Finding the share of Ga replaced by Al at which GaAgO2 (R-3m) reaches a given density

The aim was to find the share of Ga replaced by Al at which the density of GaAgO2 (R-3m) reached 6.2 g/cm³, within 0.1 g/cm³. Calculations with WC in SIESTA were used to answer this. Runs were possible only at the following settings: 0, 25, 50, 75 and 100 %.

A first calculation was made at 0 %. The result was 7.2 g/cm³.

A value that was too high came from the first run, which had used the setting at the end of the range. The search therefore continued with 50 % on the only side left, and this run gave 6.7 g/cm³.

From the last two runs, a linear estimate placed the target near 100 %. The nearest available setting, 100 %, gave 6.2 g/cm³.

This met the tolerance, and no further runs were needed. In total, three runs were made.